**Finding a crystal with a target formation energy among crystals of space group Cmmm**

We look for a formation energy of −1.744 eV/atom, within 0.080 eV/atom, among 9 crystals of space group Cmmm, calculating one candidate at a time with LDA in VASP 6.6.1.

Here are the candidates with their known mean atomic mass:

```
candidate  mean atomic mass (u)
Mo2SiGe                    73.2
W2SiGe                    117.1
Sc7BN8                     27.3
Al2NiCu                    44.1
Ni2CuRu                    70.5
YNiPt4                    154.7
TaMo                      138.4
Ru3PbO8                    53.2
ZrTi3O8                    30.2
```

Among crystals of space group Cmmm, a higher mean atomic mass mostly goes with a higher formation energy, according to earlier results. This helps us choose. First comes W2SiGe: 0.278 eV/atom. Too high. We pick a crystal with a lower mean atomic mass, Al2NiCu (44.1 u), and get −0.382 eV/atom. This lies above the target. A crystal with a lower mean atomic mass comes next, namely Sc7BN8 (27.3 u), and the result is −1.789 eV/atom. So this is the crystal we wanted, found after three runs.